I ask at which share of Bi replaced by P the volume per atom of CaZn2BiAs (P3m1) reaches 20.52 Å³, within 0.20 Å³, and answer this with PET-OMat-S calculations in UPET. For this question I was limited to 0, 33.3, 66.7 and 100 %.

The initial run at 66.7 % gives a value of 21.83 Å³. The value so far exceeds the target. To find the right direction, I make a second run at 33.3 % and find 23.28 Å³. A straight line through the last two runs reaches the target at about 97 %. The nearest available setting is 100 %, which gives 20.41 Å³. The result agrees with 20.52 Å³ within the tolerance, which concluded the search. In total I made three runs.